Matching a target volume per atom within a set of crystals with the spinel structure

Which of 12 crystals with the spinel structure has a volume per atom of 18.6 Å³ (tolerance 0.6 Å³)? Candidates are evaluated sequentially with SevenNet-0 in SevenNet 0.13.0. The candidates and their known mean atomic mass:

| candidate | mean atomic mass (u) |
|---|---|
| MgAl2O4 | 20.3 |
| Sc2CdS4 | 47.2 |
| Cr2CuO4 | 33.1 |
| La2CdS4 | 74.1 |
| ZnAl2S4 | 35.4 |
| ZnIn2O4 | 51.3 |
| MnNi2O4 | 33.8 |
| MgNi2O4 | 29.4 |
| Fe2CoO4 | 33.5 |
| Sc2ZnO4 | 31.3 |
| Y2CdS4 | 59.8 |
| Cr2NiO4 | 32.4 |

For crystals with the spinel structure, a larger volume per atom is mostly found together with a higher mean atomic mass, according to earlier results. Candidates are chosen accordingly.

1. The first calculation, for Sc2CdS4, yields 22.7 Å³.
2. Since the result is too high, the next candidate has a lower mean atomic mass. ZnAl2S4, with 35.4 u, gives 18.4 Å³.

This crystal meets the criterion. The search ends after two runs.